We ask at which biaxial strain in the (001) plane the in-plane stress of Sr3HfTiO7 (I4mm) reaches -7.7 GPa, within 0.7 GPa, and answer with SevenNet-l3i5+D3(BJ) calculations in SevenNet 0.13.0. Here the calculation accepts only a few settings, namely -2.4, -1.2, +1.2 and +2.4 %.

A first calculation at -1.2 % gives -3.8 GPa. So far the result is too high. We know that more stretching needs more tensile stress. This points us to -2.4 %, and the run there gives -8.1 GPa. This result meets the target within the tolerance, and the search ends. An interpolation gives about -2.29 % as the setting for exactly -7.7 GPa.